A series of PBEsol calculations with the unnamed code was used to identify the share of S replaced by Se at which the band gap of GaAg2BS4 (I-4) comes to 1.416 eV, within 0.040 eV. Calculations are available only at the following settings: 0, 25, 50, 75 and 100 %.

We began at 50 %, which yields 1.139 eV. The value falls short of the target. To establish the direction of change, a second calculation was performed at 25 %, yielding 1.394 eV. The tolerance is thus satisfied, and the search terminates after two runs.